### Tuning SiC (zinc blende) to a target volume per atom by way of the strain along [001] under uniaxial stress

Goal: find the strain along [001] under uniaxial stress at which the volume per atom of SiC (zinc blende) reaches 10.33 Å³, within 0.01 Å³. Calculations with PBE in CP2K 2026.2 answer this. The settings open to us are limited to -3, -2, -1 and 0 %.

Run one is at 0 % and gives 10.43 Å³. Stretching a crystal usually gives it more volume. With the current value too high, that points to −2 %, which gives 10.33 Å³. The search ends with this run, as the result lies within the tolerance.